From 10 crystals of the ReO3 type, a crystal with a lattice parameter a of 3.81 Å, within 0.06 Å, was sought. Each candidate was calculated individually with PBE in VASP 6.6.1. For all candidates, the mean atomic mass had been determined previously. The values are listed below.

| candidate | mean atomic mass (u) |
|---|---|
| TiBr3 | 71.89 |
| GaSb3 | 108.75 |
| HfAs3 | 100.81 |
| Te3O | 99.70 |
| Ta3N | 139.21 |
| Sb3C | 94.32 |
| Sm3Ta | 158.01 |
| Cs3N | 103.18 |
| Cu3C | 50.66 |
| GaAs3 | 73.62 |

Earlier results for crystals of the ReO3 type showed that those with a higher mean atomic mass mostly had a larger lattice parameter a. This guided the choice of candidates.

The search began with Sm3Ta, which gave 5.67 Å. The value was above the target. A crystal with a lower mean atomic mass, TiBr3 at 71.89 u, was calculated next and yielded 5.13 Å. Since the value exceeded the target, the next candidate had a lower mean atomic mass. This was Cu3C (50.66 u), which gave 3.84 Å. This value agreed with the target of 3.81 Å within the tolerance, and the crystal was taken as the one sought.